Among 11 crystals that contain oxygen, the one with a mean nearest-neighbour distance of 1.939 Å, within 0.010 Å, is sought. Candidates are calculated one after another with vdW-DF2, using SIESTA. The table below lists each candidate together with its mean atomic mass, which is already known.

\begin{tabular}{lrr}
\hline
candidate & structure & mean atomic mass (u) \\
\hline
TiIrO4 & I-4m2 & 50.68 \\
NiO2 & P6\_3/mmc & 30.23 \\
Ba3Hf2SnO9 & P4/mmm & 68.78 \\
ZnO & zinc blende & 40.69 \\
LiNbO3 & R3c & 29.57 \\
WSiO5 & I4mm & 41.70 \\
LiTaO3 & R-3c & 47.18 \\
Ca3ZnO4 & P-43m & 31.20 \\
BaSrHfTiO6 & Pmm2 & 54.73 \\
Ti2GeO6 & C2 & 29.37 \\
MgZrO3 & Cm & 32.71 \\
\hline
\end{tabular}

Among crystals that contain oxygen, earlier calculations indicate that those with a higher mean atomic mass generally also have a larger mean nearest-neighbour distance, and the selection was made on this basis. For the first candidate, Ba3Hf2SnO9, the mean nearest-neighbour distance comes out as 2.308 Å. The result lies above the target, so ZnO, whose mean atomic mass is lower at 40.69 u, is calculated next. It yields 2.039 Å. From the last two results, a linear estimate gives a mean atomic mass of roughly 30.25 u. The nearest remaining candidate, NiO2, has 30.23 u and gives 1.933 Å. Its value lies within the tolerance, and it is thus the crystal sought.